### Uniaxial stress of MgB2 (P6/mmm) as a function of strain along [0001] under uniaxial stress

Which strain along [0001] under uniaxial stress gives MgB2 (P6/mmm) a uniaxial stress of 4.4 GPa, within 0.5 GPa? Runs with vdW-DF-cx in SIESTA 5.4.2 settle it. The search is limited to -1.6, -0.8, +0.8 and +1.6 %, as runs at other settings are not possible.

A run at +0.8 % yields 2.3 GPa. +1.6 % comes next, because more stretching needs more tensile stress and the value so far is too low. It gives 4.3 GPa. This is within the tolerance of the target, so the search ends.